We want the mean nearest-neighbour distance of Si5GeSn2 (R3m) to be 2.461 Å, give or take 0.002 Å. The setting we change is the biaxial strain in the (100) plane. Each run is a PBE calculation in CP2K 2026.2. Only a fixed set of settings can be run: -1, 0, +1 and +2 %.

We start at 0 %. The result is 2.448 Å. With the value too low, we look to what we know: stretching a crystal usually moves its atoms apart. This points to +1 %, which gives 2.457 Å. We moved in the right direction but fell short. So we go on to +2 %. It gives 2.466 Å. So no setting hits the target. The target, 2.461 Å, falls between the results for +1 % and +2 %, two neighbouring settings, but both miss by more than the tolerance. The best we have is +1 %, which gives 2.457 Å. A straight line between the two results would reach the target near +1.4 %.

The following table sums up the runs. Rows follow the order in which they were made.

```
strain (%)	mean nearest-neighbour distance (Å)
0	2.448
1	2.457
2	2.466
```